The aim is to find the strain along [001] under uniaxial stress for which Na2O (antifluorite) has a volume per atom of 13.699 Å³, with a tolerance of 0.020 Å³. Each run is a calculation with LAK in VASP. Results can be looked up for the settings -3, -2, -1 and 0 %, but not for any intermediate setting.

The first run, at −2 %, gives 13.583 Å³. Given that the value is too low and that stretching a crystal usually gives it more volume, the appropriate next setting is −1 %. It yields 13.708 Å³. This is within the tolerance, so the search stops here.